Searching among crystals that contain beryllium for a target static permittivity

Which of these 9 crystals that contain beryllium has a static permittivity of 10.02, within 0.10? We calculate the static permittivity with r2SCAN in the unnamed plane-wave code, one candidate at a time.

Earlier calculations provide the band gap for all candidates, listed here.

\begin{tabular}{lr}
\hline
candidate & band gap (eV) \\
\hline
Mg3BeTe4 (P-43m) & 2.9 \\
MgBe3Te4 (P-43m) & 2.5 \\
Be4S3O (P-43m) & 3.0 \\
Zn3BeSe4 (P-43m) & 2.5 \\
BeCd4Se5 (I-4) & 1.5 \\
BeCd3S4 (I-42m) & 2.1 \\
BeO (zinc blende) & 7.8 \\
BeS (zinc blende) & 3.6 \\
Zn2BeTe3 (Imm2) & 2.4 \\
\hline
\end{tabular}

The search is guided by a trend seen in earlier results for crystals that contain beryllium, where a larger band gap mostly goes with a lower static permittivity.

The search starts at BeO, and the static permittivity we obtain is 6.86. Too low. We therefore choose Zn3BeSe4, with a smaller band gap of 2.5 eV, and obtain 9.05. We fell short, so next comes BeCd4Se5, whose band gap of 1.5 eV is smaller. Its result is 9.95. This result agrees with 10.02 within the tolerance, and the search ends with this crystal after three runs.